We look for the pressure at which ScSn2BiO6 (Imm2) has a mean nearest-neighbour distance of 2.077 Å, within 0.001 Å, using MACE-MPA-0+D3(BJ) in MACE. Only the settings 0, 2, 4 and 6 GPa are available for runs.

The search begins with a run at 0 GPa, which gives 2.085 Å. Because pressure usually brings the atoms closer together, a value that is too high calls for 4 GPa next. This run gives 2.072 Å.

A linear estimate from the last two runs puts the target near 2.5 GPa. We run at 2 GPa, the closest setting available, and get 2.077 Å. This result is close enough to 2.077 Å, so we stop here.

All of the runs mentioned so far are collected below in the order they were made.

| pressure (GPa) | mean nearest-neighbour distance (Å) |
|---|---|
| 0 | 2.085 |
| 4 | 2.072 |
| 2 | 2.077 |